I searched 11 point defects in crystals that contain tellurium for a change in volume per atom of -1.1 %, with a tolerance of 0.1 %, calculating one candidate at a time with PBEsol in the unnamed plane-wave code.

The table below lists the distance to the site's neighbours of every candidate, as known from earlier calculations.

```
candidate    crystal structure                      defect  mean distance to neighbours (Å)
MgZnCd2TeS3                 Pm  Tl-doped, cell of 32 atoms                            2.788
Hf5Te4                    I4/m  Br-doped, cell of 27 atoms                            2.854
MnCd3Te4                  Pmm2  Sb-doped, cell of 32 atoms                            2.722
Hg4TeSe3                  P3m1  In-doped, cell of 32 atoms                            2.750
Cd5Te2SeS2                 R3m   I-doped, cell of 30 atoms                            3.031
ZrInAgTe3                  P-1  As-doped, cell of 36 atoms                            2.641
InCuTe2                  I-42d                    12.5% Bi                            2.730
GaHgSbTe                   R3m                      25% Se                            2.666
MgHgTe2                  I-42d  As-doped, cell of 40 atoms                            2.562
CdHg3Te4                  Pmm2  Ga-doped, cell of 32 atoms                            2.690
Fe2TeSO8F2                  C2  Ni-doped, cell of 28 atoms                            1.925
```

In earlier results for point defects in crystals that contain tellurium, the ones with a larger distance to the site's neighbours mostly had a larger change in volume per atom, which is what I used here.

The first candidate is Ni-doped Fe2TeSO8F2, and its change in volume per atom comes out as -1.4 %.

To bring the value up, As-doped MgHgTe2 is chosen for its larger distance to the site's neighbours (2.562 Å). Result: -1.2 %.

So this is the crystal I was looking for.